### Finding the biaxial strain in the (0001) plane at which SiO2 (P3_121) reaches a chosen volume per atom

Calculations with r2SCAN in the unnamed plane-wave code are used to find out which biaxial strain in the (0001) plane brings the volume per atom of SiO2 (P3_121) to 12.6 Å³, to within 0.1 Å³. It should be kept in mind that runs are possible only at 0, +1.2, +2.4 and +3.6 %.

The value at +1.2 %, the first setting tried, is 12.9 Å³. The current result is too high. From physics it is known that stretching a crystal usually gives it more volume. Following this, the next run used 0 % and gave 12.6 Å³. The result is within the tolerance, so the search is complete after two runs.